Using r2SCAN in the unnamed code, we look for the share of As replaced by P that brings the lattice parameter a of ZnSnAs2 (I-42d) to 5.647 Å, within 0.010 Å. The set of possible runs is fixed: 0, 25, 50, 75 and 100 %.

A first calculation at 75 % yields 5.703 Å. Too high, then, and with one run there is no telling which direction helps. A run at 50 % follows and yields 5.757 Å. That moved away from the target, so we turn round and try 100 %, on the other side, which gives 5.651 Å. That is within the tolerance, and the search is complete.

Summary of runs, earliest first:

\begin{tabular}{lr}
\hline
share replaced (\%) & a (Å) \\
\hline
75 & 5.703 \\
50 & 5.757 \\
100 & 5.651 \\
\hline
\end{tabular}